Which of 8 crystals that contain iron has a mean nearest-neighbour distance of 2.6133 Å, within 0.0200 Å? To answer this, candidates are calculated one after another using PBEsol in VASP 6.6.1.

The candidates, with their previously known mean atomic masses, are these:

```
candidate       structure  mean atomic mass (u)
Fe3Ni5Pt4            Amm2                103.44
Fe3Co3Ni3PdPt2         Pm                 84.75
In2FeO4            spinel                 49.93
Fe9NiPd2           P4/mmm                 64.51
Fe2CoNiB2              Cm                 41.82
Mn3Fe3GeSn          P-6m2                 65.46
FeCoPd2              Pmmm                 81.90
Fe2GeC4            spinel                 33.19
```

Previous results show a tendency, within crystals that contain iron, for a higher mean atomic mass to go with a larger mean nearest-neighbour distance. This informs the order in which candidates are examined.

A first calculation, for Mn3Fe3GeSn, returns 2.4865 Å. The value falls short of the target, so the next candidate should have a higher mean atomic mass. FeCoPd2, at 81.90 u, gives 2.6260 Å. This meets the target of 2.6133 Å to within tolerance, and the search among the crystals ends.